Our target is a formation energy of -0.724 eV/atom, within 0.020 eV/atom, among 12 crystals that contain molybdenum. The formation energy is calculated one crystal at a time with rev-vdW-DF2 in Quantum ESPRESSO 7.5.

For each candidate we already know the mean atomic mass, shown in the table below.

```
candidate	mean atomic mass (u)
WMo3S8 (P-6m2)	61
HfPtMoSe6 (R3)	105
Mo2Te3S (P3m1)	101
W3MoSe8 (Pmm2)	107
TaMoSe4 (C2/m)	99
TaMo3Te6S2 (P-6m2)	108
WMoTe3Se (C2/m)	124
TaMoTe3Se (P-3m1)	123
NbMo2Te4Se2 (P3m1)	106
Ta3MoSe8 (Imm2)	106
Mo3SnS8 (P-6m2)	55
Mo4Te2SeS5 (P3m1)	73
```

Earlier results for crystals that contain molybdenum show that those with a higher mean atomic mass mostly have a higher formation energy. We use this to guide the choice.

We begin with Mo3SnS8, which gives -0.747 eV/atom. Below the target, so we choose WMo3S8, whose mean atomic mass of 61 u is higher, and obtain -1.020 eV/atom. The result for WMo3S8 moved away from the target, against the rule of thumb, so the mean atomic mass is not all that counts. We carry on with the search. Since the result is below the target, we pick TaMoSe4, with a higher mean atomic mass of 99 u. Result: -0.738 eV/atom. So this is the crystal we wanted, and the search ends here.